We search among 11 crystals that contain zinc for one with an effective hole mass of 0.11 mₑ within 0.02 mₑ, computing one candidate at a time with AM05 in Quantum ESPRESSO.

The table below lists the band gap of each candidate from earlier calculations.

| candidate | structure | band gap (eV) |
|---|---|---|
| ZnSiN2 | P3m1 | 0.73 |
| ZnCd2Te3 | I-4m2 | 0.78 |
| ZnCdTeSe | Pmm2 | 0.52 |
| KZnP | P-6m2 | 0.89 |
| KZnAs | P-6m2 | 0.33 |
| KZnSb | P-6m2 | 0.51 |
| MgZn2BeTe4 | P3m1 | 1.69 |
| ZnS | wurtzite | 2.20 |
| Zn2TeSe | P-4m2 | 0.95 |
| ZnBeS2 | P3m1 | 3.01 |
| ZnBeTe2 | P3m1 | 1.67 |

Among crystals that contain zinc, a larger band gap mostly goes with a larger effective hole mass, according to earlier results. We use this to pick the next candidate.

The first candidate is ZnBeS2, and its effective hole mass comes out as 0.55 mₑ.

Too high. Next comes Zn2TeSe, with a smaller band gap of 0.95 eV. We obtain 0.19 mₑ.

Drawing a straight line through the last two results, we expect the target at a band gap of about 0.49 eV. The nearest candidate left is KZnSb (0.51 eV), which yields 0.12 mₑ.

With its value inside the tolerance around the target of 0.11 mₑ, this crystal completes the search after three runs.